Finding a crystal with a given minimum direct gap among crystals that contain chlorine

The task is to find which of 10 crystals that contain chlorine has a minimum direct gap of 6.41 eV, give or take 0.10 eV. Each candidate is calculated in turn with LDA, using Elk. These calculations start from structures that had already been relaxed, using PBE+D3(BJ) rather than the method applied here. The following table shows the mean atomic mass of each candidate, a property available before the search begins.

```
candidate          mean atomic mass (u)
CdCl2 (R-3m)                      61.10
BeCl2 (Ibam)                      26.64
BaCl2 (Pnma)                      69.41
MgCl2 (CdI2 type)                 31.74
Al2Se2BrCl (Pmm2)                 54.54
ZnCd2Cl6 (P-3m1)                  55.88
MgCdCl4 (C2/m)                    46.42
Zn2BrCl3 (P3m1)                   52.84
Cd2BrCl3 (P3m1)                   68.51
YTeCl (P6_3mc)                    83.99
```

Among crystals that contain chlorine, a higher mean atomic mass has mostly gone together with a smaller minimum direct gap in earlier results, and the search makes use of this. First in line is CdCl2, with a result of 3.29 eV. Since the value falls short, the search moves to BeCl2, whose mean atomic mass of 26.64 u is lower. It gives 6.41 eV. With this, the target of 6.41 eV is met within the tolerance, and the search among the crystals is over.